To find the thickness of a film with (11-20) faces that brings the density of states near the Fermi level of NbMoN2 (P-6m2) to 0.70 states/eV per atom, within a tolerance of 0.02 states/eV per atom, a sequence of PBEsol calculations was run with GPAW 26.7.0. It should be kept in mind that the available settings are limited to 4.4, 5.9, 7.3 and 8.8 Å.

The search begins at 5.9 Å, where the result is 0.46 states/eV per atom.

The first value undershoots, and to learn which way to proceed a run at 7.3 Å is added, which gives 0.41 states/eV per atom.

Reversing direction after a step the wrong way, the search continues at 4.4 Å and obtains 0.69 states/eV per atom.

This lies within the tolerance, and the search ended there.